# Setting the in-plane stress of B6P (R-3m) through the biaxial strain in the (10-10) plane

Target: an in-plane stress of −4.8 GPa for B6P (R-3m), within 0.4 GPa. The setting varied is biaxial strain in the (10-10) plane, and each run is carried out with CHGNet 0.3.0 in the chgnet package. Calculations can be carried out only at -2, -1, +1 and +2 %, so any answer is restricted to these settings.

At −1 %, the initial run yields −2.4 GPa. At this point the result is too high. It is known that more stretching needs more tensile stress, so the search moves to −2 %, obtaining −4.8 GPa. That is within the tolerance of the target value, and no further runs are needed.